**Reaching a set density in NaSnP (P6_3mc) by changing the biaxial strain in the (10-10) plane**

Target: a density of 3.76 g/cm³ for NaSnP (P6_3mc), with a tolerance of 0.01 g/cm³. We vary the biaxial strain in the (10-10) plane and calculate each case with PET-OMAD-S in UPET 0.3.1. Any run has to use one of 0, +1, +2 and +3 %. Settings in between are not available.

The first run, at 0 %, gives 3.83 g/cm³.

We are too high at the moment. We know that stretching a crystal usually lowers its density. That points to +1 %, which gives 3.77 g/cm³.

That lands within the tolerance around the target 3.76 g/cm³, and we stop.